Here the task is to find the biaxial strain in the (001) plane that brings the band gap of Al4GaSbP4 (Cm) to 0.6 eV, with a tolerance of 0.1 eV. The runs are done with mBJ in VASP 6.6.1. For the structures I relied on a prior relaxation with PBE, a separate method from the one behind these numbers. Runs are possible at -4.5, -3, -1.5 and 0 %, and at no other settings.

I begin at -3 %, which gives 0.9 eV.

That is too high, and a single run does not tell me which way to go, so I try 0 % next. This gives 1.3 eV.

A straight line through the last two runs reaches the target at about -5.2 %. The nearest setting available is -4.5 %, which gives 0.6 eV.

This is near enough to 0.6 eV, and the search is finished.